Question: at which strain along [0001] under uniaxial stress does the volume per atom of CoPt (R-3m) reach 12.785 Å³, within 0.010 Å³? I answer it with PBEsol calculations in VASP. My calculations are restricted to -4.5, -3, -1.5 and 0 %, so the answer has to come from those runs.

I start at 0 %, which gives 13.050 Å³. Stretching a crystal usually gives it more volume. With the current value too high, that points me to −1.5 %, and the run there gives 12.947 Å³. A straight line through the last two runs reaches the target at about −3.9 %. The nearest available setting is −4.5 %, which gives 12.782 Å³. Close enough to 12.785 Å³. I stop the search after three runs.